## Sifting through crystals of three elements for a given bulk modulus

Calculations with rev-vdW-DF2 in VASP 6.6.1 are made one candidate at a time, to find which of 12 crystals of three elements has a bulk modulus of 41.39 GPa, within 2.00 GPa.

Earlier calculations already give the volume per atom of each candidate, as the table shows.

```
candidate,volume per atom (Å³)
W3SeS5 (Cm),18.450
PdSeS (Pca2_1),20.206
WSeS (R3m),19.195
PbTiO3 (P4mm),12.785
SnPbBr6 (P312),35.643
La2GeBr2 (R-3m),33.199
TaCrS4 (P-6m2),17.705
As2Te2Se (R-3m),26.563
AgAuS2 (C2/m),20.298
SiGe3S8 (I-42m),21.852
HfSeS (P3m1),23.381
GaB5N6 (P-62m),9.642
```

A useful pattern holds for crystals of three elements in earlier results: a larger volume per atom mostly comes with a lower bulk modulus. A calculation for HfSeS opens the search and yields 36.30 GPa. Below the target, then. Next in line is SiGe3S8, chosen for its smaller volume per atom of 21.852 Å³, and it gives 33.23 GPa. Here SiGe3S8 goes the wrong way, which shows that volume per atom is not the whole story. The search continues. To bring the value up, a crystal with a smaller volume per atom is chosen: PdSeS, at 20.206 Å³. It gives 41.81 GPa. This crystal fits, and the search ends here.